Selecting crystals of space group P312 that contain oxygen by their band gap: a worked example

Among 8 crystals of space group P312 that contain oxygen, we look for a band gap of 2.729 eV with a tolerance of 0.100 eV. The band gap of each candidate is calculated with PBE in Quantum ESPRESSO, one at a time. All structures had first been relaxed with PBEsol. The properties were then calculated with another method.

The mean atomic mass is known for all candidates and is given below.

```
candidate  mean atomic mass (u)
CaHfMoO6                   45.6
CaMoSnO6                   39.0
Ti3O                       39.9
Hf6CO                     137.4
SrBiSbO6                   57.2
CaTiMoO6                   31.1
Zr6CO                      71.9
Hf3O                      137.9
```

Earlier results for crystals of space group P312 that contain oxygen show that those with a higher mean atomic mass mostly have a smaller band gap. This rule guides the choice of the next candidate.

Candidate 1 is SrBiSbO6, with a calculated band gap of 1.813 eV. The result is below the target. The next choice is a crystal with a lower mean atomic mass: CaTiMoO6, at 31.1 u. It gives 2.715 eV. This matches the target of 2.729 eV within the tolerance, so this crystal is the one we are looking for.